This brief looks among 12 crystals that contain aluminium for one with an effective electron mass of 0.102 mₑ, with a tolerance of 0.020 mₑ. Runs use PBE in VASP 6.6.1, one candidate at a time. Earlier calculations give the band gap of each candidate:

| candidate | structure | band gap (eV) |
|---|---|---|
| LaY2Al3O9 | P-3m1 | 3.0 |
| Al2Ga2SbAs3 | Cmm2 | 0.4 |
| Y2AlGaO6 | R-3 | 4.7 |
| Al5In3O12 | P1 | 2.7 |
| LuAl2BiO6 | R3 | 3.0 |
| LuAl3O6 | R-3 | 4.7 |
| Al5GaP5N | Cm | 0.8 |
| ScAl3N4 | Pm | 3.5 |
| Al5GaSb2As3P | Pm | 0.6 |
| YSc3Al2N6 | Cm | 0.6 |
| Al4B2P5N | P1 | 1.1 |
| AlGaO3 | R32 | 3.7 |

I rely on a trend from earlier results for crystals that contain aluminium: those whose band gap is larger mostly have an effective electron mass that is larger.

My first run is for Al2Ga2SbAs3. The effective electron mass is 0.040 mₑ. The result is below the target. Next is Al4B2P5N, whose band gap is larger at 1.1 eV. It gives 0.471 mₑ. Above the target, so the next candidate should have a smaller band gap. Al5GaSb2As3P, at 0.6 eV, gives 0.106 mₑ. This is the crystal I was looking for, so the search ends here.